We look for the isotropic strain at which the width of the top valence band of CuScO2 (P6_3/mmc) reaches 0.57 eV within 0.01 eV, and answer this with PBEsol calculations in the unnamed code. Only the settings -3.2, -1.7, 0 and +1.06 % are open to calculation.

A first calculation at 0 % gives 0.60 eV.

To find the direction from a value that is too high, we add a run at −3.2 %, which yields 0.69 eV.

Drawing a straight line through the last two results, we expect the target at about +1.1 %. The nearest setting, +1.06 %, yields 0.57 eV.

This is close enough to the target of 0.57 eV, which ends the search after three runs.